Determination of the biaxial strain in the (11-20) plane that yields a target density in CoAg (WC type)

For CoAg (WC type), the biaxial strain in the (11-20) plane is sought that yields a density of 9.87 g/cm³, with a tolerance of 0.01 g/cm³. Answers are obtained from EAM calculations carried out with LAMMPS 22 Jul 2025. Runs could be performed exclusively at -3, -2, -1 and 0 %, and no intermediate settings were considered.

The first run, at -1 %, gives 9.79 g/cm³.
The value obtained so far is too low. Since stretching a crystal usually lowers its density, the next run used -3 %, which gave 9.94 g/cm³.
A linear estimate from the last two runs gives about -2.1 %. The nearest setting that can be used is -2 %, yielding 9.87 g/cm³.
The value thus meets the target of 9.87 g/cm³ within the stated tolerance, and the search ends here after three runs.